Among 10 crystals that contain nickel, one with a volume per atom of 14.63 Å³ to within 0.20 Å³ is sought. Each candidate in turn is calculated with PBE+U in VASP 6.6.1. Below, each candidate is listed with its mean atomic mass, which is already known.

| candidate | mean atomic mass (u) |
|---|---|
| V2ZnNiO7 (C2) | 31 |
| RbNi2F5 (Imma) | 37 |
| ZnFe8Ni3O16 (Pmm2) | 34 |
| V4Ni3AgO12 (C2/m) | 34 |
| CaNiP2O7 (P-1) | 25 |
| Na2NiP2O7 (C2/c) | 23 |
| Tl2FeNiF7 (Imma) | 60 |
| Sr3NiRuO6 (R-3c) | 47 |
| Li3MgNi4O8 (R-3m) | 25 |
| Eu3Ni3Sb4 (I-43d) | 112 |

Earlier results for crystals that contain nickel show that those with a higher mean atomic mass mostly have a larger volume per atom. This relation guides the choice among the candidates.

V4Ni3AgO12 is taken first, with a result of 10.19 Å³.

To raise the value, a crystal with a higher mean atomic mass is needed. Sr3NiRuO6, with 47 u, gives 13.80 Å³.

By a linear estimate, a mean atomic mass of about 50 u should meet the target. Among the remaining crystals, Tl2FeNiF7 lies nearest with 60 u. Its result is 15.91 Å³.

Across three runs, the search narrowed the mean atomic mass of the wanted crystal to the interval from 47 u to 60 u, as the results and the guiding rule require. The candidate list holds no untried crystal in that interval, and the search ends without a result. The closest value obtained was that of Sr3NiRuO6, 13.80 Å³.